The mean nearest-neighbour distance of AlP (wurtzite) depends on the share of P replaced by As. We look for the share of P replaced by As that gives 2.5025 Å, within 0.0050 Å. For this we run RPBE calculations in SIESTA. Settings in between cannot be run. The allowed settings are 0, 16.7, 66.7, 83.3 and 100 %.

The first run is at 0 %. It gives 2.3968 Å.

The first run used the setting at one end of the range, and its result was too low. Only settings on one side of it are left. The next run uses 66.7 %. It gives 2.4364 Å.

The step went in the right direction. It was not large enough. At 100 % we get 2.5040 Å.

The tolerance is met. The search took three runs in total.